### Ti2HgN2 (P4mm): finding the pressure that gives the wanted mean nearest-neighbour distance

We want the mean nearest-neighbour distance of Ti2HgN2 (P4mm) to be 2.0012 Å, give or take 0.0030 Å. The setting we change is the pressure. Each run is a PBEsol calculation in VASP. Only a fixed set of settings can be run: 0, 5, 10 and 15 GPa.

First run: at 0 GPa, we get 2.0526 Å. With the value too high, we look to what we know: pressure usually brings the atoms closer together. This points to 5 GPa, which gives 2.0238 Å.

A straight line through the last two points meets the target at roughly 8.9 GPa. So we try 10 GPa next. The result is 2.0033 Å. That falls within the tolerance. We are done after three runs.